Let's find which biaxial strain in the (001) plane brings the density of Cs2IBrO6 (Cm) to 4.84 g/cm³, within 0.01 g/cm³. The calculations use PBEsol in VASP. We can only run the calculation at a fixed set of settings, namely -3, -2, -1 and 0 %.

At 0 %, the first calculation comes out at 4.82 g/cm³.

The current value is too low. It is known that stretching a crystal usually lowers its density. Following that, the next setting is −2 %, with a result of 4.91 g/cm³.

Since the target falls between what we got at −2 % and at 0 %, the next run is at −1 %, in between. That gives 4.87 g/cm³.

The search ends without a match. Settings −1 % and 0 % are neighbours, and the target of 4.84 g/cm³ lies between their results, but neither result is within the tolerance. The closer of the two is 0 %, at 4.82 g/cm³. Drawing a straight line between the two results, the target would be reached at about −0.4 %.